Question: which of the 10 crystals that contain tin has a band gap of 0.28 eV, within 0.04 eV? The band gap is calculated with rev-vdW-DF2 in VASP, one candidate at a time. Structural relaxation was done separately, with r2SCAN+D3(BJ).

The table gives the known mean atomic mass of each candidate.

\begin{tabular}{lrr}
\hline
candidate & structure & mean atomic mass (u) \\
\hline
W2MoSnS8 & P3m1 & 69.90 \\
Sn3SeS5 & R3 & 66.16 \\
WSnS4 & P-6m2 & 71.80 \\
TiSnSe3S & P3m1 & 72.59 \\
HfSnS4 & P-3m1 & 70.91 \\
GeSn3S8 & P2/m & 57.10 \\
Sn3Se5S & Cm & 87.01 \\
HfSn3S8 & C2/m & 65.92 \\
SnTeS & R3m & 92.79 \\
SiSnSe3S & P3m1 & 69.29 \\
\hline
\end{tabular}

The choice is guided by earlier results for crystals that contain tin, in which those with a higher mean atomic mass mostly have a smaller band gap.

The first candidate is HfSn3S8. Its band gap: 0.54 eV. The result exceeds the target. Next: WSnS4, whose mean atomic mass is higher (71.80 u). Result: 0.00 eV. Estimate (straight line, last two results): mean atomic mass of 68.75 u. Remaining candidate closest to it: SiSnSe3S, 69.29 u. Result: 0.31 eV. This crystal is the one sought, and the search ends.